## Poisson's ratio of InCuO2 (R-3m) as a function of pressure

We search for the pressure that brings the Poisson's ratio of InCuO2 (R-3m) to 0.374 ± 0.001, using PBEsol in Quantum ESPRESSO. The accessible settings are limited to 0, 1.5, 3 and 6 GPa.

Starting from 3 GPa gives 0.390. The result is above the target. A run at 1.5 GPa shows which way to move, giving 0.382.

A straight line through the last two runs reaches the target at about 0.0 GPa. The nearest available setting is 0 GPa, which gives 0.374. That matches the target of 0.374 within the tolerance, and the search stops here.